Among 16 crystals of three elements, one with a band gap of 1.7 eV is sought. The tolerance is 0.1 eV. Candidates are calculated one after the other with TASK in GPAW. The geometries were not relaxed in these runs. They had been relaxed with PBEsol before. The mean atomic mass of every candidate is already known. It is listed below.

\begin{tabular}{lr}
\hline
candidate & mean atomic mass (u) \\
\hline
GaInO3 (R-3) & 46.5 \\
Mg4TeS3 (Cm) & 40.1 \\
Ba2SeS3 (P1) & 75.0 \\
Li8SnO6 (R-3) & 18.0 \\
B3SbP2 (I-4m2) & 36.0 \\
ZnCdSe2 (R3m) & 83.9 \\
GaInP2 (P-4m2) & 61.6 \\
Al2SbAs (P3m1) & 62.7 \\
Al2GaP3 (I-4m2) & 36.1 \\
Cs2GeI6 (Fm-3m) & 122.2 \\
ZnCr2O4 (I4\_1/amd) & 33.3 \\
ZnCdTe2 (P-4m2) & 108.2 \\
Hf3Si3N8 (C2) & 52.3 \\
Al2BAs3 (Imm2) & 48.3 \\
Zn2TeSe (P3m1) & 84.3 \\
SiGe5N8 (I-4) & 35.9 \\
\hline
\end{tabular}

Earlier results cover crystals of three elements. In them, a smaller band gap usually accompanies a higher mean atomic mass. That trend guides which candidate comes next.

A first calculation for GaInP2 gives 2.1 eV.

That is too high. The next candidate has a higher mean atomic mass. It is Ba2SeS3, with a mean atomic mass of 75.0 u. It gives 1.7 eV.

That is the crystal looked for. No further candidates are needed.